Adjustment of thickness of a film with (110) faces to obtain a given electron affinity in ZnS (zinc blende)

This section determines the thickness of a film with (110) faces at which the electron affinity of ZnS (zinc blende) reaches 4.013 eV, within 0.020 eV. The question is answered by calculations with LDA in GPAW 26.7.0. The crystal structures used in these calculations had previously been relaxed with PBE. Only the settings 3.9, 5.8, 7.7 and 9.6 Å are accessible to calculation.

The starting point is 9.6 Å, which gives 4.140 eV.

At the limit of the range the value obtained was higher than required. The search therefore moves inward to 5.8 Å, for which the calculation gives 4.020 eV. With 4.020 eV at 5.8 Å, the target is reached. The search thus concluded after two runs.